The aim is the share of Se replaced by S at which CdSe (zinc blende) has a lattice parameter a of 5.8994 Å, within 0.0100 Å. Runs with PBE+D4 in CP2K are used to find it. The available settings are limited to 0, 25, 50, 75 and 100 %.

Starting at 75 % gives a value of 5.9547 Å.

With the result too high and only one run so far, a second is made at 25 %: 6.0816 Å.

By a straight line through the two latest values, the target lies at about 97 %. At 100 %, the nearest setting, the result is 5.8928 Å.

This lies within the tolerance of the target, so the search ends.

The following table gives every run described above, in order of execution.

```
share replaced (%),a (Å)
75,5.9547
25,6.0816
100,5.8928
```